Here we search 8 crystals that contain arsenic for an effective hole mass of 0.300 mₑ, allowing 0.010 mₑ either way. Every calculation is a PBEsol run in VASP, made for one candidate before moving on.

Earlier calculations have provided the minimum direct gap for every candidate. These are collected in the following table.

```
candidate             minimum direct gap (eV)
Al4As3P (R3m)                            2.00
B4Sb2AsP (I-42m)                         0.73
Al3Ga4As6P (I-4m2)                       1.01
Sc2Al2GaAs5 (Imm2)                       0.98
Y2AsPO8 (I-4m2)                          4.22
Al3Sb2As (I-4m2)                         0.87
Al3Ga2In2As7 (I-4m2)                     0.69
Lu3AsSe3 (R3m)                           0.80
```

Among crystals that contain arsenic, a larger minimum direct gap has mostly gone with a larger effective hole mass in earlier results, and this guides which candidate to try. Take Y2AsPO8 first. Its calculated effective hole mass is 3.462 mₑ. To bring the value down, we move to Al3Sb2As, whose minimum direct gap of 0.87 eV is smaller. Its result is 0.179 mₑ. From a linear estimate, a minimum direct gap of about 0.99 eV should hit the target. Of the remaining crystals, Sc2Al2GaAs5 is closest at 0.98 eV, and its result is 0.399 mₑ. Taking the results so far together with the rule that has guided the search, the crystal we are looking for should have a minimum direct gap between 0.87 eV and 0.98 eV. None of the candidates not yet tried falls within that range, so the search ends here. The closest result was that of Sc2Al2GaAs5, at 0.399 mₑ.